Locating the share of Sc replaced by Ti at which ScAl3 (Cu3Au type) reaches a target lattice parameter a

Target: a lattice parameter a of 4.0543 Å for ScAl3 (Cu3Au type), within 0.0020 Å. Variable: share of Sc replaced by Ti. Method: PBEsol in the unnamed code. The available settings are limited to 0, 6.25, 12.5 and 25 %.

First run, at 25 %: 4.0382 Å. The first run used the setting at one end of the range, and its value came out too low. That leaves only the settings on one side, so 6.25 % is tried next. It gives 4.0642 Å. From a straight line through the two latest results, the target is expected near 13.4 %. At 12.5 %, the nearest setting available, the result is 4.0556 Å. The result lies within tolerance. Total: three runs.

Runs, in order of execution:

```
share replaced (%)   a (Å)
25                  4.0382
6.25                4.0642
12.5                4.0556
```